The task is to find the shear strain between [001] and [110] at which the mean nearest-neighbour distance of AlRu (CsCl type) reaches 2.5438 Å, within 0.0030 Å. Calculations with PBEsol in GPAW answer it. Only 0, +1.5, +3 and +4.5 % can be used. Other settings are not available for runs.

The search starts at 0 %. The result is 2.5808 Å.

No setting lies past the one used first. That first value was too high. The search can therefore move in one direction only. It moves to +1.5 %, which gives 2.5626 Å.

The last two runs suggest, on a straight line, a setting of about +3.0 %. The nearest available one is +3 %. At +3 %, the value is 2.5443 Å.

That is close enough to 2.5438 Å. No further runs are needed.

The runs above are summarized in the table below. They are listed in the sequence in which they were run.

```
strain (%)  mean nearest-neighbour distance (Å)
0                                        2.5808
1.5                                      2.5626
3                                        2.5443
```